Finding the strain along [010] under uniaxial stress that gives BaSrZr2O6 (Pmm2) its wanted effective electron mass

For BaSrZr2O6 (Pmm2), we search for the strain along [010] under uniaxial stress that yields an effective electron mass of 0.60 mₑ within 0.01 mₑ, running PBEsol calculations in VASP 6.6.1. We restrict the runs to -1.5, -1, -0.5 and 0 %, and no intermediate settings are computed.

We begin at 0 % and obtain 0.57 mₑ.

The initial run, at the extreme setting, undershoots. Since nothing lies further out, the search continues inward with -0.5 %, which returns 0.60 mₑ.

This is within the tolerance of the target value, so the search ends.